At which pressure does the band gap of Al3GaO6 (R3) come to 5.358 eV? The answer is found by calculations with LDA in GPAW. A deviation of up to 0.020 eV is accepted. Calculations are restricted to the settings 0, 4, 8 and 12 GPa.

The search starts at 0 GPa. The result is 4.910 eV. An extreme setting was used first. Its result is too low. This leaves the settings on one side only. The workflow selects 4 GPa from them and obtains 5.067 eV. The last two results define a straight line. This line meets the target at about 11.4 GPa. The next run uses the nearest setting, 12 GPa, and gives 5.353 eV. The target of 5.358 eV is reached within the tolerance. The search stops after three runs.